Finding the pressure that gives MgAg (CsCl type) a chosen volume per atom

The volume per atom of MgAg (CsCl type) is to be brought to 16.1 Å³, within 0.1 Å³, by a suitable choice of pressure. The calculations use LDA in ABINIT 10.8.3. For this question the available settings are 0, 2.5, 5 and 10 GPa. No other values can be computed.

The result of the first run, at 0 GPa, is 17.0 Å³.

It is known that pressure lowers the volume per atom. As the value obtained so far is too high, the search moves to 2.5 GPa, and the result there is 16.5 Å³.

Following a straight line through the last two runs, the target lies near 4.5 GPa. The next run uses 5 GPa, the nearest setting, and gives 16.1 Å³.

With 16.1 Å³ at 5 GPa, the target is reached. In total, three runs were made.